**Ionisation energy across a set of films with (110) faces**

This section looks for an ionisation energy of 4.73 eV, to within 0.03 eV, among 8 films with (110) faces. The ionisation energy of each candidate is computed separately with rev-vdW-DF2 in CP2K. The crystal structures were relaxed beforehand with PBE. Earlier calculations give the band gap for every candidate, as shown in the following table.

| candidate | crystal structure | film | band gap (eV) |
|---|---|---|---|
| TaAgS3(110) | Cmcm | 6.6 Å | 0.408 |
| TiPtSi(110) | half-Heusler | 10.4 Å | 0.147 |
| ReMoTe2S2(110) | Imm2 | 10.2 Å | 0.196 |
| Si2Sn(110) | Imma | 5.8 Å, H-capped | 2.242 |
| SiSnC2(110) | I-42d | 8.4 Å | 0.306 |
| AgGaS2(110) | I-42d | 6.1 Å | 1.822 |
| GaCuSe2(110) | I-42d | 8.0 Å | 0.972 |
| GaSb(110) | zinc blende | 4.4 Å | 0.869 |

For films with (110) faces, earlier results indicate that the ionisation energy is mostly higher where the band gap is larger. The choice of candidates follows this.

The search begins with AgGaS2(110). Its ionisation energy is 6.19 eV. Being above the target, this calls for a smaller band gap. TiPtSi(110), at 0.147 eV, gives 4.36 eV. A linear estimate from the last two results places the target near a band gap of 0.486 eV. The closest remaining candidate is TaAgS3(110), at 0.408 eV, with 5.54 eV. A straight line through the last two results puts the target at a band gap of about 0.229 eV. Of the remaining candidates, ReMoTe2S2(110) comes nearest (0.196 eV) and gives 4.73 eV. This crystal satisfies the tolerance and is the one looked for, and the search concludes after four runs.